Among 14 crystals of three elements, a crystal with an effective electron mass of 0.668 mₑ ± 0.020 mₑ is sought. Candidates are calculated one after another using VASP 6.6.1 at the PBEsol level. The following values of minimum direct gap were taken from earlier calculations on the candidates.

| candidate | structure | minimum direct gap (eV) |
|---|---|---|
| NaHS | Pmc2_1 | 3.03 |
| SiAs2O7 | P6_3/m | 3.13 |
| Mg2HgO3 | P-3m1 | 1.05 |
| Lu2CdSe4 | spinel | 0.56 |
| Ge2Se3S | C2 | 1.64 |
| Li3BiO4 | I-42m | 1.39 |
| SrBiO3 | P2_1/c | 1.05 |
| Cd5Se2S3 | I-4m2 | 0.72 |
| Ga2InN3 | R3 | 0.82 |
| Mg3Se2S | I-4m2 | 2.66 |
| Zn2SiO4 | Cmmm | 2.02 |
| GaInN2 | I-42d | 0.42 |
| Al2GaF9 | P4/mmm | 5.81 |
| TaNbO5 | Cm | 2.83 |

In earlier results for crystals of three elements, the minimum direct gap and the effective electron mass mostly rise together: a larger minimum direct gap goes with a larger effective electron mass. This trend is used in selecting the next candidate.

A first calculation for Ge2Se3S gave an effective electron mass of 0.540 mₑ.

Being below the target, the result points to a larger minimum direct gap. For Mg3Se2S (minimum direct gap 2.66 eV), the calculation gave 0.208 mₑ.

This step, with Mg3Se2S, went the wrong way despite the rule of thumb, and the minimum direct gap alone clearly does not settle the matter. The search is continued. To bring the value up, the next pick had a larger minimum direct gap. It was Al2GaF9, whose minimum direct gap was 5.81 eV, and the result was 0.655 mₑ.

The target is met by Al2GaF9, at 0.655 mₑ. The search required three runs.